Which of 11 films with (0001) faces has a surface energy of 0.772 J/m², within 0.060 J/m²? We answer this by calculating candidates one by one with CHGNet 0.3.0 in the chgnet package. Earlier calculations give the mean nearest-neighbour distance for every candidate, as listed in the following table.

```
candidate     crystal structure    film  mean nearest-neighbour distance (Å)
CrSi2(0001)              P6_222   8.4 Å                                 2.42
Zn(0001)                    hcp  10.2 Å                                 2.66
In2O3(0001)                R-3c  12.3 Å                                 2.11
Ir(0001)                    hcp  11.1 Å                                 2.68
Cs(0001)                    hcp  13.2 Å                                 5.50
Mg2Au3(0001)              P-3m1  11.2 Å                                 2.74
Si3N4(0001)              P6_3/m   5.8 Å                                 1.68
Sb(0001)                   R-3m  11.0 Å                                 2.90
TaGe2(0001)              P6_222   9.1 Å                                 2.67
Ti(0001)                    hcp  11.5 Å                                 2.78
Mn3Sn(0001)            P6_3/mmc   6.5 Å                                 2.69
```

The choice is guided by a trend seen in earlier results for films with (0001) faces: a larger mean nearest-neighbour distance mostly comes with a lower surface energy.

The search opens with Sb(0001), whose surface energy is 0.175 J/m². This is too low, so we turn to a crystal with a smaller mean nearest-neighbour distance: CrSi2(0001), with 2.42 Å. It gives 0.541 J/m². A straight line through the last two results puts the target at a mean nearest-neighbour distance of about 2.12 Å. Of the remaining candidates, In2O3(0001) comes nearest with 2.11 Å, and it gives 0.754 J/m². This is the crystal that was sought, so the search ends here.